# Finding the share of Se replaced by S that gives MnIn2AgSe4 (I-42m) a desired formation energy

At which share of Se replaced by S does the formation energy of MnIn2AgSe4 (I-42m) come to -0.359 eV/atom, within a tolerance of 0.004 eV/atom? To answer this, a series of PBEsol calculations was run in VASP. Calculations are available only at 0, 25, 50, 75 and 100 %, so the answer can be given only in terms of these settings.

The search begins at 75 %, where the calculation yields -0.380 eV/atom. This is too low, and a single run does not show in which direction the setting should move, so a second run is made at 25 %, giving -0.339 eV/atom.

Drawing a straight line through the two most recent runs places the target at roughly 49 %, so the next run is made at the nearest available setting, 50 %, and gives -0.358 eV/atom. No further calculation is required, as this result already lies within the tolerance.